We want to know at which strain along [111] under uniaxial stress the volume per atom of EuOs4Sb12 (Im-3) reaches 24.81 Å³, within 0.02 Å³. We answer this with PBE calculations in the unnamed plane-wave code. Runs are available at 0, +1, +2 and +3 % and at no other settings.

Starting at 0 %, we get a result of 24.69 Å³. The value obtained so far is too low. Since stretching a crystal usually gives it more volume, the next run uses +2 %, which gives 24.87 Å³. The linear estimate from the last two runs is about +1.3 %. The nearest setting we can use is +1 %, and it gives 24.77 Å³. No setting reaches the target of 24.81 Å³. It lies between the results for the neighbouring settings +1 % and +2 %, but neither is within the tolerance. The closest is +1 %, with 24.77 Å³. A straight line between the two results would reach the target at about +1.4 %.